Choosing the pressure for H4SeCN2 (Pmc2_1) to reach a set density

We want to find the pressure at which H4SeCN2 (Pmc2_1) has a density of 2.56 g/cm³, allowing a tolerance of 0.02 g/cm³. The calculations use rVV10 in the unnamed plane-wave code. Only the settings 0, 1, 2 and 3 GPa were available for the runs.

Starting at 0 GPa, we obtain 2.17 g/cm³. Because pressure raises the density, a result that is too low tells us which side of the range to try next. We therefore choose 2 GPa and obtain 2.46 g/cm³.

Based on a linear estimate through the last two runs, the target should lie at about 2.7 GPa. At 3 GPa, the nearest available setting, the result is 2.57 g/cm³. The search is therefore complete after three runs.